The aim is to find the isotropic strain that brings the volume per atom of La2O3 (P-3m1) to 13.72 Å³ within 0.06 Å³. We calculate this with PBEsol in the unnamed plane-wave code. We compute this quantity only at -5.33, -4.99, -4.04, -3.31 and 0 %.

The search begins at 0 %, which yields 15.96 Å³. So far the value is too high. The known trend that a stretched lattice has more volume per atom points toward -3.31 %, and the run there produces 14.43 Å³. Drawing a straight line through the two latest results places the target at about -4.85 %. At the nearest setting, -4.99 %, we find 13.69 Å³. The result meets the tolerance, and no further runs are needed.

For reference, the table below gives each run in chronological order.

| strain (%) | volume per atom (Å³) |
|---|---|
| 0 | 15.96 |
| -3.31 | 14.43 |
| -4.99 | 13.69 |